Among 12 crystals of space group P2_1, we looked for one with a band gap of 5.4 eV, within 0.3 eV. The band gap was calculated with HSEsol in VASP, candidate by candidate. A prior relaxation with PBE supplied the crystal structures.

For each candidate, the mean atomic mass was known in advance. The table gives it.

```
candidate  mean atomic mass (u)
TiGeAs2O                   57.3
BaSnF4                     55.3
CoIrSi2                    76.8
SnPbF4                     67.0
SnSiO4                     35.1
AlPO4                      20.3
SiGeO4                     27.5
SrSnF4                     47.1
CaSnF4                     39.1
ScAlInN3                   38.1
SiCO4                      17.3
SiGeN2O                    28.9
```

We relied on a trend seen in crystals of space group P2_1. Where the mean atomic mass was higher, the band gap was mostly smaller. The next candidate was picked on that basis.

First came CoIrSi2. Its band gap was 0.0 eV. Below the target. A crystal with a lower mean atomic mass was needed. We took SnSiO4 (35.1 u), which gave 4.2 eV. We drew a straight line through the last two results. It reached the target at a mean atomic mass of about 23.2 u. The closest remaining candidate was AlPO4 (20.3 u). It gave 7.3 eV. A straight line through the last two results put the target at a mean atomic mass of about 29.4 u. Of the crystals left, SiGeN2O came nearest, with 28.9 u. It gave 5.2 eV. The crystal matched the target. We stopped here.